# Which of the films that contain nickel has the wanted work function

The task is to find which of 11 films that contain nickel has a work function of 5.276 eV, within 0.060 eV. The work function is calculated for one candidate at a time with r2SCAN in VASP 6.6.1. We start from the mean nearest-neighbour distance of the candidates, taken from earlier calculations and collected in the table below.

```
candidate	crystal structure	film	mean nearest-neighbour distance (Å)
AlGaNi2(110)	Heusler	8.1 Å	2.433
Zr2Ni(101)	I4/mcm	4.0 Å	2.498
NiTeSe(11-20)	P3m1	5.6 Å	2.366
NiS(11-20)	R3m	4.7 Å	2.205
NiGe(010)	Pnma	5.1 Å	2.299
InNiAg(11-20)	P3m1	8.9 Å	2.639
Sc2InNi2(100)	P4/mbm	10.6 Å	2.593
ZrNi(010)	Cmcm	19.7 Å	2.631
Cd3Ni(111)	Cu3Au type	4.7 Å	2.704
TlNi2S2(101)	I4/mmm	7.1 Å	2.301
ZnNiS4(010)	P2_1/c	8.6 Å	2.166
```

Among films that contain nickel, a larger mean nearest-neighbour distance has mostly gone with a smaller work function in earlier results, and the search uses this to choose the next candidate.

1. Our first calculation, for InNiAg(11-20), gives a work function of 4.439 eV.
2. The result is below the target. We move to a crystal with a smaller mean nearest-neighbour distance, NiTeSe(11-20) at 2.366 Å, and obtain 4.833 eV.
3. The target lies above this result, so the search continues with NiS(11-20), which has a smaller mean nearest-neighbour distance of 2.205 Å. It yields 5.260 eV.

Its result is within the tolerance, so the search stops here with this crystal as the answer.